Target: a longitudinal speed of sound of 5.2 km/s, within 0.1 km/s, among 12 crystals of space group P4/mmm. Candidates are calculated sequentially with MACE-MPA-0 in MACE 0.3.16. The mean nearest-neighbour distance of each candidate is known from earlier calculations and is listed below.

\begin{tabular}{lr}
\hline
candidate & mean nearest-neighbour distance (Å) \\
\hline
TaIr2Mo & 2.76 \\
FeGe2 & 2.47 \\
CuIr & 2.66 \\
TaAl5CuW & 2.65 \\
TaWC2 & 2.21 \\
Li2IBr & 2.88 \\
SrAl2PbO6 & 2.07 \\
ScAlN2 & 2.17 \\
TiAl2Rh & 2.74 \\
HfTiN2 & 2.20 \\
Ca2TiRuO6 & 2.10 \\
HfTiC2 & 2.26 \\
\hline
\end{tabular}

Earlier results for crystals of space group P4/mmm show that those with a larger mean nearest-neighbour distance mostly have a lower longitudinal speed of sound, and this guides the choice of the next candidate.

For the first candidate, TaWC2, the result is 6.4 km/s. As the value exceeds the target, a crystal with a larger mean nearest-neighbour distance is chosen next. This is FeGe2, at 2.47 Å, and the result is 5.4 km/s. The result lies above the target. We therefore move to a larger mean nearest-neighbour distance and try TaAl5CuW (2.65 Å), which gives 5.8 km/s. The rule of thumb fails for TaAl5CuW, whose result lies further from the target. The mean nearest-neighbour distance alone does not decide the outcome, and the search carries on. Since the value is too high, TiAl2Rh is tried next because of its larger mean nearest-neighbour distance of 2.74 Å. Its result is 6.3 km/s. Against the rule of thumb, TiAl2Rh takes the value further from the target. Clearly the mean nearest-neighbour distance is not all that matters, and the search goes on. Since the value is too high, Li2IBr is tried next because of its larger mean nearest-neighbour distance of 2.88 Å. Its result is 3.3 km/s. A linear estimate from the last two results suggests a mean nearest-neighbour distance of roughly 2.79 Å. The nearest remaining candidate is TaIr2Mo, at 2.76 Å, which yields 5.3 km/s. With this result inside the tolerance, the crystal sought has been found.